Adjustment of thickness of a film with (110) faces to reach the required mean nearest-neighbour distance of GaP (zinc blende)

This memo records a search for the thickness of a film with (110) faces at which GaP (zinc blende) has a mean nearest-neighbour distance of 2.3147 Å, within 0.0020 Å, using LDA in CP2K. Runs are available only at the following settings: 3.9, 7.8, 11.7 and 15.6 Å.

Starting at 3.9 Å, the calculation gives 2.2675 Å. Result of the first run, made at an extreme setting: too low. This leaves settings on one side only. 11.7 Å is run next and gives 2.3204 Å. The target lies between the results at 3.9 Å and 11.7 Å, so the next run is at 7.8 Å, between the two. It gives 2.3158 Å. This satisfies the tolerance, so no further runs are needed. Total: three runs.